# Worked example: which share of S replaced by Se yields the wanted mean nearest-neighbour distance for CaS (rock salt)

The task is to find the share of S replaced by Se that brings the mean nearest-neighbour distance of CaS (rock salt) to 2.814 Å, within 0.006 Å. Each run is a calculation with PET-OMAD-S in UPET 0.3.1. Runs are possible only at the settings 0, 25, 50, 75 and 100 %.

The first run is at 50 %. It gives 2.876 Å.
The result is above the target. To learn which way the value moves, we run at 25 %. This gives 2.846 Å.
The value moved toward the target without reaching it. So we go further, to 0 %. The result is 2.817 Å.
This lies within the tolerance, so we are done.